Setting the biaxial strain in the (100) plane to hit a target density for ZrTiSe4 (P2/m)

The density of ZrTiSe4 (P2/m) should come to 6.026 g/cm³, within 0.030 g/cm³. I searched for the biaxial strain in the (100) plane that does this, using LDA in CP2K. We can only run it at -3, -1.5, 0, +1.5 and +3 %.

I began with a run at 0 %. It came out at 5.757 g/cm³.

We are too low at this point. It is known that stretching a crystal usually lowers its density. That points to −3 %, which gives 6.020 g/cm³.

This lies within the tolerance of the target. The search took two runs.